# Minimum direct gap of Ge2SiN4 (P2_1/m) and the biaxial strain in the (001) plane required for a given value

The minimum direct gap of Ge2SiN4 (P2_1/m) is to be brought to 4.64 eV, within 0.02 eV, by adjusting the biaxial strain in the (001) plane. Each run is an HSE06@PBE calculation in GPAW. Before these calculations, the structures were relaxed with LDA. The settings open to calculation are restricted to 0, +0.8, +1.6 and +2.4 %.

Starting at 0 %, one obtains 4.69 eV. At the extreme setting used first, the value was too high. This leaves only the settings on one side to be tried. The run at +1.6 % gives 4.52 eV. A linear estimate from the last two results places the target near +0.47 %. The closest setting that can be used is +0.8 %, which yields 4.61 eV. Between the adjacent settings 0 % and +0.8 % the result passes through the target of 4.64 eV, but neither value is within the tolerance. The best available is +0.8 %, at 4.61 eV. By linear interpolation the target would be reached at about +0.50 %.

The runs described above are listed below in the order in which they were carried out.

| strain (%) | minimum direct gap (eV) |
|---|---|
| 0 | 4.69 |
| 1.6 | 4.52 |
| 0.8 | 4.61 |